## A target ionisation energy among films that contain selenium

Among 12 films that contain selenium, the aim is to find one with an ionisation energy of 3.54 eV, within 0.06 eV, by calculating the ionisation energy with PBEsol in the unnamed plane-wave code for one candidate after another. The mean nearest-neighbour distance of each candidate is known from earlier calculations and is listed below.

```
candidate               crystal structure                    film  mean nearest-neighbour distance (Å)
CdSe(10-10)                      wurtzite                  14.9 Å                                2.596
CdSn4Se5(100)                        I4/m                  18.6 Å                                2.786
Zn2BeSe2S(11-20)                     P3m1                   7.6 Å                                2.235
BaSe(110)                       rock salt                   6.9 Å                                3.207
Ag2HgGeSe4(100)                     I-42m                   8.8 Å                                2.442
PbSe(110)                       rock salt                  17.5 Å                                2.909
Cd2SeS(110)                        P4/mmm                   5.5 Å                                2.650
HfCu2Se3(110)                        C2/m                   3.7 Å                                2.346
ZnCdSeS(11-20)                        R3m                   6.0 Å                                2.372
BaAgSeF(100)                       P4/nmm                   4.3 Å                                2.560
In2CuAsSe2(100)                     I-4m2                   8.4 Å                                2.492
Rb3Sr3Se2C3O7F3(11-20)                  –  8 Å, Se at the surface                                1.887
```

Earlier results for films that contain selenium show that those with a larger mean nearest-neighbour distance mostly have a lower ionisation energy, which guides the choice among these candidates. First comes In2CuAsSe2(100), with an ionisation energy of 4.74 eV. With the result above the target, PbSe(110) is chosen for its larger mean nearest-neighbour distance of 2.909 Å. It gives 4.69 eV. That is too high, so a crystal with a larger mean nearest-neighbour distance comes next: BaSe(110), whose mean nearest-neighbour distance is 3.207 Å. It gives 3.55 eV. Since this is within the tolerance of the target value, this crystal is the one that was looked for, found after three runs.